## Search for the share of Ti replaced by Ge at which Ti2N2O (Cmc2_1) reaches a target density

Which share of Ti replaced by Ge gives Ti2N2O (Cmc2_1) a density of 3.6 g/cm³, within 0.1 g/cm³? This is determined with PBEsol in GPAW. No settings other than 0, 25, 50, 75 and 100 % are available for runs.

First run at 25 %: 3.2 g/cm³. The result lies below the target, and a single run gives no direction. The run at 50 % gives 3.5 g/cm³. The result is within the tolerance, and the search stops.